## Matching a wanted band gap among crystals that contain carbon

Which of 12 crystals that contain carbon has a band gap of 6.340 eV, to within 0.200 eV? We calculate the band gap with r2SCAN+rVV10 in VASP, one candidate at a time. The mean nearest-neighbour distance of each candidate is known from earlier calculations and is listed below.

```
candidate     structure  mean nearest-neighbour distance (Å)
HfTa2NbC4          Cmmm                               2.2429
CO                P2_13                               1.1353
Fe8CN             Fm-3m                               2.0563
HfC         zinc blende                               2.1709
TaBC2            P6_3mc                               1.7786
Mg2C3              Pnnm                               1.6688
H2C6S2I2O           P-1                               1.4280
HCCl2            P2_1/c                               1.4328
Si4GePb2C5         P3m1                               2.0095
CdHgC2S6            R-3                               1.9031
Se2C             Pna2_1                               1.6961
HfSiC2           P6_3mc                               1.9635
```

To choose the next candidate, we use a trend seen in earlier results for crystals that contain carbon: where the mean nearest-neighbour distance is larger, the band gap is mostly smaller. Our first candidate, HfC, has a band gap of 0.538 eV. Too low, then, and so the next candidate should have a smaller mean nearest-neighbour distance. We take H2C6S2I2O (1.4280 Å) and find 0.000 eV. Here the rule of thumb fails: the result for H2C6S2I2O moved away from the target. The mean nearest-neighbour distance alone does not fix the outcome, and we keep searching. We fall short of the target, so the next candidate is CO, with a smaller mean nearest-neighbour distance of 1.1353 Å. Its result is 6.339 eV. This crystal meets the requirement, which completes the search.